**Matching a set longitudinal speed of sound: survey of crystals that contain lead**

Which of 10 crystals that contain lead has a longitudinal speed of sound of 3.193 km/s, within 0.100 km/s? Candidates are calculated one by one, using MACE-MPA-0 in MACE.

Previous calculations provide the volume per atom for each candidate, as follows.

| candidate | structure | volume per atom (Å³) |
|---|---|---|
| SiSn2Pb7 | R3m | 38.4 |
| HfTiPb2O6 | Imm2 | 13.8 |
| Pb2SeS | Pmmn | 28.8 |
| ZrAl2PbO6 | P4/mmm | 10.6 |
| Si4Ge4SnPb3 | Cm | 27.1 |
| Ti4Pt4SnPb3 | P-43m | 21.0 |
| BaNb2PbO6 | P4mm | 14.2 |
| SrTi2PbO6 | Cmcm | 12.4 |
| Ba2PdPbO4 | I4/mmm | 18.2 |
| Mg3PbS4 | Pm-3m | 20.7 |

Among crystals that contain lead, a larger volume per atom has generally gone with a lower longitudinal speed of sound in earlier results, and the search is steered accordingly. We began with BaNb2PbO6, which gives 5.641 km/s. Being too high, this points towards a larger volume per atom. The candidate Pb2SeS, with a volume per atom of 28.8 Å³, gives 3.174 km/s. This crystal fits the target, and the search stops here.